Search over the biaxial strain in the (001) plane for a specified minimum direct gap in NbAlO4 (Cmmm)

Target: a minimum direct gap of 1.791 eV for NbAlO4 (Cmmm), within 0.006 eV. The setting varied is biaxial strain in the (001) plane, and each run is carried out with rSCAN in Quantum ESPRESSO. The crystal structures were relaxed beforehand with PBE. Calculations can be carried out only at -1, 0, +1 and +2 %, so any answer is restricted to these settings.

At 0 %, the initial run yields 1.837 eV.

The value is above the target. With only one point, the direction is not yet known, so the next run is at −1 %, giving 1.889 eV.

A linear estimate from the last two results puts the target at roughly +0.9 %, so the next run is at +1 %. It gives 1.795 eV.

The result is close enough to 1.791 eV, and the search stops here after three runs.